Tuning the mean nearest-neighbour distance of BaO (rock salt) by share of Ba replaced by Sr

The question for BaO (rock salt) is which share of Ba replaced by Sr puts its mean nearest-neighbour distance at 2.724 Å, allowing 0.008 Å either way. We find out with PBEsol calculations in the unnamed code. The settings available for the runs were 0, 25, 50, 75 and 100 %, and no others.

The search begins at 25 %, with a result of 2.706 Å. The result falls short of the target, and one run gives no direction, so the next run is at 50 %. It gives 2.661 Å.

Wrong direction, so we switch to 0 % on the other side and get 2.745 Å. Between the neighbouring settings 0 % and 25 %, the result passes from one side of 2.724 Å to the other, yet neither value is within the tolerance. We therefore keep 25 %, which gives 2.706 Å. A straight line through the two results suggests that the target would be met at about 13 %.

To keep track of them, the runs are listed here in the same order in which they were done.

```
share replaced (%)	mean nearest-neighbour distance (Å)
25	2.706
50	2.661
0	2.745
```